Data on Sn2SeS (Pmm2): biaxial strain in the (001) plane and the resulting strain normal to the plane

The aim is to find the biaxial strain in the (001) plane at which the strain normal to the plane of Sn2SeS (Pmm2) reaches 0.90 %, to within 0.20 %. The strain normal to the plane is calculated with PBE+rVV10L in VASP. Calculations are available only at the following settings: -2, -1, +1 and +2 %.

The first setting tried is +1 %, and the value there is -0.78 %. The next run uses -1 % and gives 0.83 %. This choice follows from the value so far being too low, since a crystal that is stretched in a plane usually gets thinner across it. That is close enough to 0.90 %, and no further runs are made. In total two runs were needed.